The goal is the biaxial strain in the (0001) plane that brings the mean nearest-neighbour distance of GeSn3Se6S2 (P-3m1) to 2.620 Å, with a tolerance of 0.002 Å. The runs use LDA in CP2K 2026.2. For this question, the workflow performs runs at -1.6, -0.8, 0, +0.8 and +1.6 % and at no intermediate setting.

The first run, at +0.8 %, gives 2.637 Å. The current result is too high, and stretching a crystal usually moves its atoms apart. The next run therefore uses 0 % and yields 2.628 Å. A linear estimate from the last two runs puts the target near -0.71 %. We run at -0.8 %, the closest available setting, and obtain 2.619 Å. That is within the tolerance, which ends the search after three runs.